The task is to find, among 13 crystals of space group Cm, one with a minimum optical phonon frequency of 67 cm⁻¹ ± 2 cm⁻¹. Candidates are calculated one after another with MACE-MPA-0+D3(BJ) in MACE 0.3.16. The table gives the known mean atomic mass of all candidates.

| candidate | mean atomic mass (u) |
|---|---|
| In6SbAsP4 | 84 |
| In3AsPN | 77 |
| Bi3SbTe5Se | 147 |
| W4MoS10 | 77 |
| MgCd2HgS4 | 72 |
| SiGeP2 | 41 |
| Mn2CuAsSe4 | 71 |
| Zn3Cd5Se8 | 87 |
| LuAlGa2O6 | 44 |
| Bi4TeSe4O | 130 |
| Hf2TiVO8 | 49 |
| ZnBeHgTe3 | 110 |
| Ga5AsP4 | 55 |

In earlier results for crystals of space group Cm, those with a higher mean atomic mass mostly had a lower minimum optical phonon frequency. This trend is used to decide which candidate to try next.

We start with MgCd2HgS4. Its minimum optical phonon frequency comes out as 27 cm⁻¹.

The value is too low, so the search turns to a lower mean atomic mass: SiGeP2, at 41 u, gives 66 cm⁻¹.

That is within the tolerance, so this is the crystal the search was meant to find.